The aim is to find, among 13 sheets that contain tellurium, a crystal whose interlayer binding energy is within 0.009 J/m² of 0.180 J/m². Each candidate is calculated in turn with rev-vdW-DF2 in VASP 6.6.1.

The layer spacing of each candidate, known from earlier calculations, is listed below.

```
candidate                       form  layer spacing (Å)
MoTe2        turned 180°, Te over Mo              7.035
GeSb2Te4     turned 180°, Te over Te             15.056
Ti2PTe2      turned 180°, Te over Te             10.277
PtTe         turned 180°, Te over Pt              7.044
PbSb2Te4        parallel, Te over Te             15.093
SnSb2Te4     turned 180°, Te over Sb             14.071
HgPbTe2      turned 180°, Te over Te              9.344
GeBi2Te4        parallel, Te over Te             15.217
WTeSe         turned 180°, Te over W              6.802
Sc2GeTe2Se2  turned 180°, Se over Se             14.115
NbTeSe       turned 180°, Se over Nb              6.729
HfTeSe          parallel, Se over Hf              6.654
Cr2TeSe2     turned 180°, Te over Se              9.923
```

Since earlier results for sheets that contain tellurium show that a larger layer spacing mostly goes with a lower interlayer binding energy, the choice follows this trend.

1. The first candidate, MoTe2, gives 0.377 J/m².
2. Too high. The next candidate has a larger layer spacing: SnSb2Te4, at 14.071 Å, gives 0.340 J/m².
3. Since the result is too high, we turn to a larger layer spacing and take GeBi2Te4 (15.217 Å). It gives 0.188 J/m².

It is thus the crystal sought, identified after three runs.